**Matching a wanted minimum optical phonon frequency within crystals of space group Pc: a computational search**

We search 12 crystals of space group Pc for one with a minimum optical phonon frequency of 69.1 cm⁻¹ (to within 4.0 cm⁻¹), calculating candidates one by one with PET-MAD-S 1.6 in UPET 0.3.1. Earlier calculations provide the following bulk moduli for the candidates.

| candidate | bulk modulus (GPa) |
|---|---|
| TaNbAsP | 165 |
| HfTiSe4 | 86 |
| ZrWS4 | 108 |
| HfWO4 | 226 |
| HfTiTe4 | 63 |
| ZnPdP4 | 96 |
| ZrWTe4 | 72 |
| Zn2SiGeN4 | 190 |
| HfWO5 | 96 |
| Ta2PN2Cl | 151 |
| Mg2GeSnN4 | 138 |
| AlGaAsN | 87 |

In earlier results for crystals of space group Pc, candidates with a higher bulk modulus were mostly those with a higher minimum optical phonon frequency. This informs which one we try next.

Our first calculation, for HfWO4, yields 116.2 cm⁻¹.

To bring the value down, the search moves to a lower bulk modulus and takes TaNbAsP (165 GPa), which gives 110.1 cm⁻¹.

The value is above the target. The next candidate should have a lower bulk modulus. ZrWS4 has 108 GPa, and it gives 65.7 cm⁻¹.

The search ends here, since this crystal is the one that matches 69.1 cm⁻¹.